## Searching crystals of four elements for a target band gap

The search covers 15 crystals of four elements, looking for a band gap of 1.3 eV with a tolerance of 0.2 eV. Each candidate is calculated separately with revPBE in Quantum ESPRESSO 7.5. The crystal structures had been relaxed beforehand with r2SCAN. For all candidates, the mean atomic mass is available beforehand:

```json
[
  {"candidate": "Hf2V2Si3Ge", "structure": "Pm", "mean atomic mass (u)": 77},
  {"candidate": "NaLaZr2O6", "structure": "Fm-3m", "mean atomic mass (u)": 44},
  {"candidate": "Sc3AlInN5", "structure": "Cmcm", "mean atomic mass (u)": 35},
  {"candidate": "YScIn2N4", "structure": "Cm", "mean atomic mass (u)": 52},
  {"candidate": "ZrHf3AsC3", "structure": "Pmmm", "mean atomic mass (u)": 92},
  {"candidate": "BaSrHf2O6", "structure": "P4/mmm", "mean atomic mass (u)": 68},
  {"candidate": "La2InAgSb4", "structure": "P-4m2", "mean atomic mass (u)": 123},
  {"candidate": "NaLaTi2O6", "structure": "Fm-3m", "mean atomic mass (u)": 35},
  {"candidate": "HfTiTa2Si8", "structure": "Cm", "mean atomic mass (u)": 68},
  {"candidate": "ZrHf3C3N", "structure": "Pmmm", "mean atomic mass (u)": 85},
  {"candidate": "TiRuMo2N2", "structure": "Imm2", "mean atomic mass (u)": 61},
  {"candidate": "NaLaSn2O6", "structure": "Fm-3m", "mean atomic mass (u)": 50},
  {"candidate": "Tl2CdSe2O6", "structure": "R-3m", "mean atomic mass (u)": 70},
  {"candidate": "Ta2NbVO10", "structure": "Pm", "mean atomic mass (u)": 48},
  {"candidate": "K2CdSe2O6", "structure": "R-3m", "mean atomic mass (u)": 40}
]
```

For crystals of four elements, earlier results link a higher mean atomic mass with a smaller band gap in most cases, which indicates where to look next.

The first candidate is NaLaZr2O6, with a band gap of 2.4 eV. This is too high, so a crystal with a higher mean atomic mass is next: TiRuMo2N2, with 61 u. It gives 0.0 eV. Following a straight line through the two latest results, the target lies at a mean atomic mass near 52 u, so YScIn2N4 (52 u), the nearest remaining candidate, is tried and gives 1.2 eV. The search therefore ends here, with this crystal as the one sought.